## Looking among crystals of space group R-3m for one with a given density

Among 11 crystals of space group R-3m, which one reaches a density of 6.4 g/cm³, within 0.3 g/cm³? Candidates are calculated one by one with PBE in the unnamed plane-wave code. The table lists the known mean atomic mass for each candidate.

| candidate | mean atomic mass (u) |
|---|---|
| Mg2Ti2O3 | 27.5 |
| Si2Sn | 58.3 |
| Ag | 107.9 |
| Cd2Se5 | 88.5 |
| AlC2 | 17.0 |
| Zr | 91.2 |
| BeHg | 104.8 |
| Si3F2 | 24.5 |
| CaB6 | 15.0 |
| Be2Rh | 40.3 |
| TaH | 91.0 |

Going by earlier results for crystals of space group R-3m, those with a higher mean atomic mass mostly have a higher density. This guides which one to try. First up is Cd2Se5, which gives 5.8 g/cm³. The value falls short, so the choice falls on Zr, which has a higher mean atomic mass of 91.2 u. It gives 6.5 g/cm³. This crystal matches 6.4 g/cm³ within tolerance, which ends the search.